Identifying a crystal with the target minimum optical phonon frequency among crystals of space group Cm that contain molybdenum

To find a minimum optical phonon frequency of 55.3 cm⁻¹ within 2.0 cm⁻¹ among 12 crystals of space group Cm that contain molybdenum, candidates are calculated one at a time with SevenNet-0 in SevenNet.

For all candidates, the mean atomic mass is known beforehand and listed below.

| candidate | mean atomic mass (u) |
|---|---|
| WMo7N8 | 60.5 |
| TaNb3W4Mo4 | 131.6 |
| TaW3Mo3 | 145.8 |
| VMoH | 49.3 |
| NbW4Mo2 | 145.7 |
| Hf2Ti3MoN6 | 56.7 |
| W2MoSi3Ge3 | 85.1 |
| TiMoCN | 42.5 |
| W2MoSi5Ge | 75.2 |
| VMo2Si5Ge | 50.7 |
| TaWMoSi6 | 69.9 |
| W3Mo2C5 | 80.3 |

The choice uses the trend found earlier for crystals of space group Cm that contain molybdenum: a higher mean atomic mass mostly comes with a lower minimum optical phonon frequency.

The first candidate, W2MoSi5Ge, gives 70.4 cm⁻¹. Since the result is too high, we turn to a higher mean atomic mass and take W3Mo2C5 (80.3 u). It gives 84.9 cm⁻¹. The result for W3Mo2C5 moved away from the target, against the rule of thumb, so the mean atomic mass is not all that counts. The search continues. Being too high, the result calls for a higher mean atomic mass. TaNb3W4Mo4, with 131.6 u, gives 66.4 cm⁻¹. This is too high, so a crystal with a higher mean atomic mass follows: TaW3Mo3 (145.8 u), which gives 55.5 cm⁻¹. It is thus the crystal sought, identified after four runs.